The aim is to find, among 15 crystals that contain niobium, a crystal whose longitudinal speed of sound is 6.656 km/s to within 0.100 km/s. Candidates were calculated one after another using MACE-MPA-0 in MACE. The following table gives the previously known mean atomic mass for every candidate.

```json
[
  {"candidate": "NbMo (R-3m)", "mean atomic mass (u)": 94.43},
  {"candidate": "Sr2TiNbO6 (P4/mmm)", "mean atomic mass (u)": 41.20},
  {"candidate": "Ta5NbN3 (Cm)", "mean atomic mass (u)": 115.52},
  {"candidate": "Sr2HfNbO6 (P4/m)", "mean atomic mass (u)": 54.26},
  {"candidate": "HfTaNb2C4 (Cmmm)", "mean atomic mass (u)": 74.16},
  {"candidate": "Ta5Nb5Si6 (I-4)", "mean atomic mass (u)": 96.11},
  {"candidate": "ZrNbVN3 (I4mm)", "mean atomic mass (u)": 46.18},
  {"candidate": "TiNbN2 (P3m1)", "mean atomic mass (u)": 42.20},
  {"candidate": "NbWMo3 (Fmm2)", "mean atomic mass (u)": 112.92},
  {"candidate": "HfTaNbRu3 (P4mm)", "mean atomic mass (u)": 125.93},
  {"candidate": "NbPt3 (P6_3/mmc)", "mean atomic mass (u)": 169.54},
  {"candidate": "TiTaNbN3 (I4mm)", "mean atomic mass (u)": 60.62},
  {"candidate": "NbVCN (P3m1)", "mean atomic mass (u)": 42.47},
  {"candidate": "K2NbRuO6 (Fm-3m)", "mean atomic mass (u)": 36.82},
  {"candidate": "Nb4CN3 (Fmm2)", "mean atomic mass (u)": 53.21}
]
```

Among crystals that contain niobium, a higher mean atomic mass has in earlier results mostly gone together with a lower longitudinal speed of sound, and the search makes use of this.

The first candidate is NbWMo3, whose longitudinal speed of sound comes out as 6.204 km/s. To raise the result, a candidate with a lower mean atomic mass is needed. Ta5Nb5Si6, at 96.11 u, gives 6.614 km/s. Since the value is within the tolerance, this crystal is identified as the one sought, and no further candidates need to be examined.